Which of 14 crystals that contain strontium has a mean nearest-neighbour distance of 3.05 Å, within 0.04 Å? I calculate the mean nearest-neighbour distance with r2SCAN in VASP, one candidate at a time. The mean atomic mass of all candidates is known beforehand. It is given in the following table.

```
candidate	structure	mean atomic mass (u)
SrVN2	P2_1/c	41.64
Sr3As2	Fdd2	82.54
SrCa3Zn2P4	Amm2	46.25
SrSbH	R3m	70.13
SrTiGaIr	F-43m	99.36
NaSrP	half-Heusler	47.19
Sr2CuS3	Immm	55.83
Sr2SiGeO6	P4/mmm	37.19
SrSnO3	P6_3mc	50.87
SrTiO3	Amm2	36.70
Sr2CuSO6	I4/m	36.68
SrSi2Ge2	P-3m1	57.81
Sr3LaBi2	Immm	136.62
SrCrO2	P4/mmm	42.90
```

The choice follows what earlier results show for crystals that contain strontium, namely that the mean nearest-neighbour distance tends to rise with the mean atomic mass.

My first run is for Sr2CuS3, and the result is 2.53 Å. Below the target. A crystal with a higher mean atomic mass comes next, Sr3As2 with 82.54 u, giving 3.08 Å. That matches the target of 3.05 Å within the tolerance, and I stop after two runs.